The aim is to find, among 11 films that contain silicon, one with a work function of 4.910 eV, to within 0.030 eV. The work function is calculated with PBEsol in GPAW, one candidate at a time.

Below is the mean nearest-neighbour distance of each candidate, taken from earlier calculations.

| candidate | crystal structure | film | mean nearest-neighbour distance (Å) |
|---|---|---|---|
| Ta3SiAs2P3(100) | – | 12 Å, Si at the surface | 2.5166 |
| HfNiSiGe(010) | P2_1/m | 5.5 Å | 2.3780 |
| SiGeC(11-20) | P3m1 | 6.6 Å | 1.9583 |
| MoSi2(0001) | P6_222 | 8.8 Å | 2.4921 |
| HfMo2Si6(001) | C222 | 19.5 Å | 2.5356 |
| Pt2SiGe(001) | P2_1/c | 3.7 Å | 2.4455 |
| CaSiGe(11-20) | R3m | 5.8 Å | 2.6187 |
| SiGeSn2(010) | – | 8 Å, Ge at the surface | 2.6101 |
| HfVSi(100) | P4/nmm | 7.2 Å | 2.5479 |
| WSiC2(11-20) | P3m1 | 6.2 Å | 1.8830 |
| TiPdSi2(010) | P2_1/m | 3.5 Å | 2.4547 |

Earlier results suggest that, within films that contain silicon, the work function is mostly smaller where the mean nearest-neighbour distance is larger. This informs the next choice.

Starting with MoSi2(0001), the calculated work function is 4.298 eV.

The result falls short, so a smaller mean nearest-neighbour distance is tried: SiGeC(11-20), at 1.9583 Å, gives 4.546 eV.

Below target. Next is WSiC2(11-20), whose mean nearest-neighbour distance is smaller, at 1.8830 Å. It returns 4.901 eV.

The result is close enough to the target, and the search among crystals stops here.